### How the biaxial strain in the (11-20) plane can bring Li2TaNbO6 (R3) to a wanted band gap

To find out at which biaxial strain in the (11-20) plane the band gap of Li2TaNbO6 (R3) equals 3.320 eV to within 0.008 eV, a series of PBEsol calculations was run in VASP 6.6.1. Only the settings 0, +0.75, +1.5 and +2.25 % were available for the runs.

I started with a run at 0 %, which gives 3.477 eV. Run one used an end setting and came out too high. That leaves settings on one side only. Next is +0.75 %, which gives 3.418 eV. The last two runs give a straight line that meets the target at roughly +2.00 %, and the run at the closest available setting, +2.25 %, gives 3.323 eV. As this falls within the allowed deviation from 3.320 eV, the search stopped here, having taken three runs in total.